# Biaxial strain in its plane needed to reach a target mean nearest-neighbour distance in Cr4S3Br4O (single layer)

At which biaxial strain in its plane does the mean nearest-neighbour distance of Cr4S3Br4O (single layer) reach 2.296 Å, within 0.002 Å? This is answered here by calculations with PBEsol in GPAW. For this question, results exist at 0, +0.5, +1 and +2 % only.

The first run, at +2 %, gives 2.302 Å. The value so far is too high. Since stretching a crystal usually moves its atoms apart, the next setting to try is +0.5 %, which gives 2.288 Å. A straight line through the last two runs reaches the target at about +1.36 %. The nearest available setting is +1 %, which gives 2.292 Å. No available setting meets the target. Of the neighbouring settings +1 % and +2 %, whose results bracket 2.296 Å, neither is close enough, and +1 % comes nearest with 2.292 Å. Linear interpolation between them puts the target at about +1.40 %.